Which of 11 crystals of space group I4/mmm that contain sulfur has a mean nearest-neighbour distance of 2.30 Å, within 0.03 Å, is determined by calculating the mean nearest-neighbour distance for one candidate at a time with PBEsol in Quantum ESPRESSO. For every candidate, the mean atomic mass is available in advance, as listed here.

```
candidate    mean atomic mass (u)
W2S5O                       68.00
La2TeS2                     93.91
Ba3Y2S6                     71.11
Sr2RuS2O2                   53.20
Pb4Se3S                    137.22
Ca2Fe2S2OF2                 34.44
Pb5Se4S                    138.39
SnPb2SeS2                  112.70
Ba2Fe2S2OF2                 56.05
Nb2S5                       49.44
Sr2Fe2S2OF2                 45.01
```

Earlier results for crystals of space group I4/mmm that contain sulfur show that those with a higher mean atomic mass mostly have a larger mean nearest-neighbour distance. For crystals of space group I4/mmm that contain sulfur, this is used to guide the choice. A value of 2.70 Å is calculated for the first candidate, Ba3Y2S6. A lower mean atomic mass is sought because the last value is too high. The candidate Ca2Fe2S2OF2 (34.44 u) is taken and gives 2.23 Å. The last two results, joined by a straight line, point to a mean atomic mass of about 39.90 u. The candidate Sr2Fe2S2OF2, with 45.01 u, lies closest and gives 2.31 Å. For Sr2Fe2S2OF2, the 2.31 Å obtained lies within the tolerance, so Sr2Fe2S2OF2 is taken as the answer.